Using CHGNet 0.3.0 in the chgnet package, we search for the biaxial strain in the (010) plane that brings the in-plane stress of Co3NiSi8 (Cmmm) to -1.738 GPa, accepting any result within 0.200 GPa. The setup allows runs at -1.6, -0.8, +0.8 and +1.6 % only, and nothing in between.

A first run at +1.6 % yields 1.394 GPa. Our current value was too high. Physics helps here: more stretching needs more tensile stress. That fixes the side of the next setting, +0.8 %, and the run there gave 0.548 GPa.

A linear estimate from the two most recent runs gives about -1.36 %. The nearest available setting is -1.6 %, which yields -1.697 GPa. This result is inside the tolerance, so the search is complete.